## Finding a crystal with a given work function among films that contain rhodium

The candidates are 16 films that contain rhodium. The goal is a work function of 4.61 eV, within 0.07 eV. We calculate the work function of one candidate after another, with PBE in the unnamed code.

Each candidate has a known mean nearest-neighbour distance from earlier calculations. See the table.

```
candidate          crystal structure                     film  mean nearest-neighbour distance (Å)
Rh5Ir(100)                      C2/m                   13.3 Å                               2.6787
Rh2O3(0001)                     R-3c                    4.7 Å                               1.9509
PtRh(101)                     P4/mmm                    6.8 Å                               2.7185
Na2LiRh3O6(010)                 C2/m                    9.4 Å                               2.0774
NiPdRh(0001)                       –  14 Å, Ni at the surface                               2.6106
Al2CoRh(110)                  P4/mmm                   10.4 Å                               2.4771
Li2Ga4PtRh(10-10)               R-3m                    3.8 Å                               2.5441
Co4Ni2Rh(11-20)                  R3m                    3.8 Å                               2.3515
CoRh(10-10)                     R-3m                    6.1 Å                               2.5032
Pt2Rh3Ir(100)                      –  13 Å, Pt at the surface                               2.6803
Co2Pt3Rh(101)                 P4/mmm                   10.6 Å                               2.5771
Co2Rh3Ir(100)                      –  13 Å, Co at the surface                               2.5973
Pd2Rh(0001)                CdI2 type                    6.7 Å                               2.7247
Pd5Rh(10-10)                       –  14 Å, Rh at the surface                               2.7024
Al5Cu3Rh2(010)                    Cm                    4.1 Å                               2.4712
Co3Ag2Rh(11-20)                    –   8 Å, Rh at the surface                               2.5030
```

Earlier results for films that contain rhodium help here. In these, the work function is mostly larger when the mean nearest-neighbour distance is larger.

The first candidate is Pd2Rh(0001). Its work function comes out as 5.08 eV. The result is above the target. We pick a crystal with a smaller mean nearest-neighbour distance. This is CoRh(10-10), at 2.5032 Å. It gives 4.62 eV. This crystal fits. The search stops here.